**Finding a crystal with a set density among crystals of space group Pmm2 that contain nitrogen**

This search runs through 10 crystals of space group Pmm2 that contain nitrogen one by one. It stops at a density of 13.0 g/cm³, within 0.4 g/cm³. All calculations use rVV10 in the unnamed plane-wave code. For every candidate, the mean atomic mass is already known:

| candidate | mean atomic mass (u) |
|---|---|
| AlB3P2N2 | 18.67 |
| Ga2B2AsN3 | 34.75 |
| GaB3As2N2 | 35.00 |
| Al2B2AsN3 | 24.07 |
| TaWCN | 97.70 |
| AlBN2 | 16.45 |
| HfTaCN | 96.36 |
| GaB3Sb2N2 | 46.71 |
| TaVCN | 64.48 |
| AlGaB2N4 | 21.79 |

Earlier results cover crystals of space group Pmm2 that contain nitrogen. In these, the density is mostly higher where the mean atomic mass is higher. The search uses this as a guide.

The search starts with GaB3As2N2. The result is 4.0 g/cm³. The value lies below the target. A candidate with a higher mean atomic mass is needed. TaWCN, at 97.70 u, gives 14.7 g/cm³. Linear estimate for the mean atomic mass: about 87.74 u. Nearest remaining candidate: HfTaCN, at 96.36 u. Result: 13.2 g/cm³. This is the crystal sought. The search ends after three runs.